Among 9 crystals of 5 elements, I search for a minimum direct gap of 4.5 eV within 0.2 eV, using r2SCAN in GPAW for one candidate after another. I list below the mean nearest-neighbour distance of each candidate, as known from earlier calculations.

| candidate | mean nearest-neighbour distance (Å) |
|---|---|
| ZnCd3TeSe2S (Amm2) | 2.5696 |
| CsRbPdBr5Cl (Imm2) | 2.7356 |
| Mg3ZnCd2Se3S3 (Cm) | 2.4583 |
| CsKSnH6O6 (R3) | 1.2952 |
| KPH2SeO3 (Cm) | 1.5229 |
| CsSnIBrCl (P4/mmm) | 3.1187 |
| Zn4Hg2Te4SeS (C2) | 2.5572 |
| BaSrHfGeO6 (F-43m) | 2.1170 |
| NaLaHfTiO6 (F-43m) | 2.1257 |

In earlier results for crystals of 5 elements, the minimum direct gap mostly falls as the mean nearest-neighbour distance rises, so a larger mean nearest-neighbour distance points to a smaller minimum direct gap. I picked candidates on that basis.

1. For CsSnIBrCl, the first candidate, I get 0.4 eV.
2. Since the value is below the target, I choose NaLaHfTiO6, whose mean nearest-neighbour distance is smaller at 2.1257 Å. Its result is 2.9 eV.
3. The last two results, joined by a straight line, suggest a mean nearest-neighbour distance of about 1.4902 Å. I take KPH2SeO3 (1.5229 Å) as the nearest candidate left and get 4.6 eV.

With this result, the search is complete. This is the crystal I was after.